### Ba2CaMoO6 (Fm-3m): in-plane stress as a function of biaxial strain in the (001) plane

A search was made for the biaxial strain in the (001) plane that brought the in-plane stress of Ba2CaMoO6 (Fm-3m) to −9.826 GPa, within 0.800 GPa, using calculations with SCAN in VASP 6.6.1. The calculations were restricted to -3, -1.5, +1.5 and +3 %, and no other settings were available.

Starting at +1.5 %, the calculation gave a value of 3.851 GPa. The current value was too high, and because more stretching needs more tensile stress, the search turned to the side this implied. At −1.5 % the result was −4.461 GPa.

A linear estimate from the last two runs placed the target near −3.4 %. The run was made at the closest available setting, −3 %, and gave −9.732 GPa. This met the target of −9.826 GPa within the tolerance, and no further runs were made.